### Looking through crystals that contain oxygen for a wanted volume per atom

Candidates: 16 crystals that contain oxygen. Wanted: a volume per atom of 17.39 Å³, allowing 0.40 Å³. Each is calculated in turn with PBE in CP2K. Each candidate's mean atomic mass, known beforehand, is listed below.

```
candidate,mean atomic mass (u)
Nb2O5 (I4/mmm),38.0
LaTiNO2 (I2_12_12_1),46.6
AuAsP2O7 (C2),40.5
Sr2TeO (P4/mmm),79.7
TiIr2WO8 (Immm),62.0
Sr2HfPbO6 (Fm-3m),65.7
TaNbSb2O10 (P1),48.4
BaCaHf2O6 (Fm-3m),63.0
In2O3 (R-3),55.5
HfSiGeSnO8 (Imm2),43.8
SnO2 (C2/c),50.2
HfTi2NbO8 (Cm),41.3
NaCoO2 (R3m),28.5
TiAl2BiO6 (R3),40.7
Al3BiO6 (R3),38.6
TaPbSbO6 (F-43m),67.3
```

Within crystals that contain oxygen, earlier results suggest that a higher mean atomic mass mostly means a larger volume per atom. Candidates picked with that in mind.

1. Started with HfTi2NbO8. Its volume per atom comes out at 13.34 Å³.
2. Result below target. Next candidate SnO2, whose mean atomic mass of 50.2 u is higher. It gives 17.18 Å³.

This is the crystal sought (target 17.39 Å³). Search stopped after two runs.